## Searching crystals that contain gallium for a target band gap

Which of 13 crystals that contain gallium has a band gap of 5.4 eV, within 0.2 eV? Band gap is calculated one candidate at a time with LAK in VASP 6.6.1. Structures were relaxed beforehand with r2SCAN.

Candidates and their known mean atomic mass:

| candidate | structure | mean atomic mass (u) |
|---|---|---|
| YGaO3 | R-3c | 41.33 |
| AlGaInSb3 | P6_3mc | 96.13 |
| NaGaF4 | Cmcm | 28.12 |
| Ga2AsP | Cm | 61.34 |
| Ga5SbAs3P | R3m | 72.61 |
| Ga5InSb4As2 | P3m1 | 91.69 |
| Al2GaSb3 | Imm2 | 81.49 |
| Ga4C3 | R-3m | 44.99 |
| GaIn3Sb4 | Pm-3m | 112.65 |
| GaN | zinc blende | 41.87 |
| ScGaIn2N4 | I-4m2 | 50.04 |
| Al2Ga5Sb4P3 | R3m | 70.18 |
| GaIn5Sb5As | Cm | 110.63 |

For crystals that contain gallium, earlier results link a higher mean atomic mass mostly to a smaller band gap, which guides the next choice.

1. Beginning with Al2Ga5Sb4P3, the result is 0.0 eV.
2. The value lies below the target, and a candidate with a lower mean atomic mass is taken: NaGaF4 (28.12 u), which gives 5.9 eV.
3. By a straight line through the last two points, the target lies near 31.68 u in mean atomic mass. YGaO3 (41.33 u) is nearest and gives 5.3 eV.

This is the crystal sought, found after three runs.